At which share of Hg replaced by Zn does the shear modulus of HgS (P3_221) reach 23.2 GPa, within 1.0 GPa? rVV10 calculations in the unnamed plane-wave code answer this. Calculations are available only at the following settings: 0, 33.3, 66.7, 83.3 and 100 %.

The run at 0 % comes first and gives 13.3 GPa.

A value that is too low at an extreme setting leaves one direction open. The search moves to 66.7 %, which gives 22.5 GPa.

With this value inside the tolerance, the search is complete after two runs.